# Screening crystals of space group Pm for a target density

Among 9 crystals of space group Pm, a crystal with a density of 7.13 g/cm³, within 0.20 g/cm³, was sought. Candidates were calculated one after another using PBE in CP2K.

For each candidate, the mean atomic mass was known beforehand:

```
candidate    mean atomic mass (u)
PdPtTe2Se2                 119.11
Li6MoSiO8                   18.35
Ti3NiSi4                    39.33
NbMo3Si3Ge                  67.21
Si5Sn3                      62.07
NiIr3Si2Ge2                104.60
ScTaAlAs                    81.95
Hf2Ge3SnN8                  57.55
W2Mo2Si7Ge                  69.07
```

Candidates were picked using a trend seen in earlier results for crystals of space group Pm, where those with a higher mean atomic mass mostly showed a higher density.

1. Starting with Li6MoSiO8, the result was 2.76 g/cm³.
2. The value was too low. The search moved to a higher mean atomic mass with NbMo3Si3Ge (67.21 u), which gave 7.12 g/cm³.

The tolerance was met with this crystal, and the search ended.